We search among 11 crystals of two elements for one with a Young's modulus of 132 GPa. A difference of 7 GPa is allowed. Each candidate is calculated in turn with PET-MAD-S 1.6 in UPET. The volume per atom of every candidate is known from earlier calculations. Here they are.

| candidate | volume per atom (Å³) |
|---|---|
| Si7Ge5 (Cm) | 21.2 |
| TaAs2 (I4/mmm) | 16.7 |
| GeTe (R3m) | 27.8 |
| Ge3C (P3m1) | 17.0 |
| MgS (rock salt) | 17.6 |
| BeS (wurtzite) | 14.5 |
| V5Al (Cmmm) | 13.7 |
| Al3In (I4/mmm) | 18.3 |
| V2In (I4/mmm) | 15.8 |
| YMg2 (P6/mmm) | 26.5 |
| NbMo5 (Cmmm) | 16.1 |

We choose the next candidate with a rule from earlier results. For crystals of two elements, the Young's modulus is mostly lower when the volume per atom is larger.

We start with GeTe. The result is 58 GPa.

This lies below the target. So we move to a smaller volume per atom. Si7Ge5 has 21.2 Å³ and gives 126 GPa.

With this crystal the search is complete.